The search looks among 12 crystals that contain aluminium for one with a formation energy of -0.688 eV/atom, within 0.040 eV/atom. Candidates are calculated one by one with LDA in SIESTA. For each candidate, the mean nearest-neighbour distance is known from earlier calculations:

| candidate | mean nearest-neighbour distance (Å) |
|---|---|
| Al5In2Sb2As5 (R3m) | 2.52 |
| Al4GaSb5 (Imm2) | 2.64 |
| Al3NiCuIr (P4mm) | 2.50 |
| TaAl (R-3m) | 2.84 |
| AlGa2InP4 (Cm) | 2.37 |
| AlNi (CsCl type) | 2.45 |
| Ti4Al2BiSb (Pmm2) | 2.81 |
| AlN (WC type) | 2.06 |
| Al2CuRu (Cmme) | 2.51 |
| ZnAl2Se4 (I-4) | 2.41 |
| Al3InSbAs3 (Cm) | 2.49 |
| YAl3B2N6 (Cm) | 1.68 |

Earlier data on crystals that contain aluminium show that the formation energy is mostly higher where the mean nearest-neighbour distance is larger. This holds for crystals that contain aluminium and directs the search.

The first candidate is ZnAl2Se4, with a formation energy of -0.811 eV/atom. Since the value is below the target, Al2CuRu is chosen for its larger mean nearest-neighbour distance of 2.51 Å. Its result is -0.505 eV/atom. A straight line through the last two results puts the target at a mean nearest-neighbour distance of about 2.45 Å. AlNi comes nearest among those left, at 2.45 Å, and gives -0.721 eV/atom. This crystal satisfies the target, and no further candidates are needed.